The band gap of SrBi2O6 (P-31m) as a function of the biaxial strain in the (10-10) plane

For SrBi2O6 (P-31m), the aim is a band gap of 1.70 eV, within 0.01 eV, and the quantity to be varied is the biaxial strain in the (10-10) plane. The calculations were carried out at the r2SCAN level in the unnamed code. Calculations are, however, available only at 0, +1.5, +3 and +4.5 %, so the answer must be drawn from these settings alone.

Starting at 0 %, one obtains 1.77 eV.
+1.5 % is taken next, because the first run, made at the outermost setting, returned a value that was too high and so left only one direction open. The value at +1.5 % is 1.75 eV.
On a linear estimate, the target should be met at approximately +5.2 %. The closest setting on offer is +4.5 %, and there the result is 1.66 eV.
A linear estimate from the last two points places the target near +3.2 %, so the next run is at +3 %, the closest setting available. It gives 1.71 eV.
The result lies within the tolerance, so no further runs are needed.